### Density among crystals of two elements

The question: which of 12 crystals of two elements has a density of 7.293 g/cm³, within 0.200 g/cm³? The density is calculated with PBE+D3(BJ) in the unnamed plane-wave code, for one candidate at a time.

We start from the mean atomic mass, which is known for all candidates:

\begin{tabular}{lr}
\hline
candidate & mean atomic mass (u) \\
\hline
CaF2 (CdI2 type) & 26.02 \\
GaSe (P6\_3/mmc) & 74.35 \\
Mg3Sb2 (P-3m1) & 63.29 \\
ZnS (wurtzite) & 48.72 \\
ZrO2 (P4\_2/nmc) & 41.07 \\
PbS (P4/nmm) & 119.63 \\
GeS (Cmcm) & 52.34 \\
GaCo (CsCl type) & 64.33 \\
NaI (Cmmm) & 74.95 \\
TaN (P6/mmm) & 97.48 \\
CdTe (rock salt) & 120.00 \\
TiB (zinc blende) & 29.34 \\
\hline
\end{tabular}

Among crystals of two elements, a higher mean atomic mass mostly goes with a higher density. We use this to choose the next candidate. The first candidate is NaI. Its density comes out at 3.746 g/cm³. A higher mean atomic mass should bring the value up. So we try PbS, at 119.63 u. The result is 7.330 g/cm³. That is the crystal we wanted. It took two runs.